### Progress report: searching films with (100) faces that contain silicon for a chosen work function

We are looking for a crystal among 9 films with (100) faces that contain silicon whose work function is 4.870 eV, to within 0.040 eV. Each candidate is calculated with LDA in CP2K, one after the other. Previous calculations supply the mean nearest-neighbour distance of each candidate. They are summarised in the following table.

| candidate | crystal structure | film | mean nearest-neighbour distance (Å) |
|---|---|---|---|
| AlNi3Si2(100) | – | 8 Å, Al at the surface | 2.256 |
| Zr3Si2(100) | P4/mbm | 3.6 Å | 2.622 |
| Ti2SiGe(100) | C2/m | 8.7 Å | 2.583 |
| La2Co2SiSn(100) | – | 8 Å, Sn at the surface | 2.472 |
| ZrTiSi3Ge(100) | C2 | 6.5 Å | 2.521 |
| TiSi(100) | Cmmm | 3.6 Å | 2.653 |
| TiCoSi(100) | Pnma | 12.1 Å | 2.306 |
| TiNiSi2(100) | Pmn2_1 | 7.6 Å | 2.351 |
| CoNiSi4(100) | P4/nmm | 5.6 Å | 2.270 |

For films with (100) faces that contain silicon, previous results suggest that the mean nearest-neighbour distance and the work function tend to move in opposite directions: a larger mean nearest-neighbour distance mostly means a smaller work function. The search makes use of this.

Our first calculation was for Zr3Si2(100). Its work function is 3.996 eV.

The result is below the target, which points to a crystal with a smaller mean nearest-neighbour distance. Next is TiNiSi2(100) (2.351 Å), giving 4.468 eV.

This falls short of the target. A candidate with a smaller mean nearest-neighbour distance is needed, and CoNiSi4(100), with a mean nearest-neighbour distance of 2.270 Å, gives 5.081 eV.

Drawing a straight line through the last two results, we expect the target at a mean nearest-neighbour distance of roughly 2.298 Å. TiCoSi(100), with 2.306 Å, is the nearest remaining candidate and gives 4.935 eV.

After four runs, we stop here without a suitable crystal. To meet the target of 4.870 eV, the mean nearest-neighbour distance should lie between 2.306 Å and 2.351 Å, as both our results and the search rule indicate. No remaining candidate has mean nearest-neighbour distance in that interval. The closest we came was TiCoSi(100), with 4.935 eV.